### Screening crystals that contain germanium for a target longitudinal speed of sound

This search targets a longitudinal speed of sound of 8.93 km/s, within 0.20 km/s, among 10 crystals that contain germanium. Each candidate is calculated separately with PET-OMAD-S in UPET. For each candidate, the volume per atom is known from earlier calculations and is listed below.

```
candidate	structure	volume per atom (Å³)
HfPtGe	half-Heusler	18.964
Hg2GeSe4	Aem2	26.006
WGe2	I4/mmm	14.907
Si2GeSnO8	Cmmm	9.270
Ge5Sn3	P-43m	27.072
MgAl2GeN4	I-4	11.083
La3Ge2N3O4	Immm	12.591
VWGe2	Pmm2	14.808
Si2Ge3Sn	Pmn2_1	23.476
TaSi3Ge2C2	Cm	14.170
```

Among crystals that contain germanium, previous calculations indicate that those with a larger volume per atom tend to have a lower longitudinal speed of sound. The search uses this trend.

The first candidate is TaSi3Ge2C2, with a longitudinal speed of sound of 6.22 km/s.

The value is too low. Next comes Si2GeSnO8, with a smaller volume per atom of 9.270 Å³, giving 8.82 km/s.

No further candidates need to be examined, since this crystal meets the tolerance.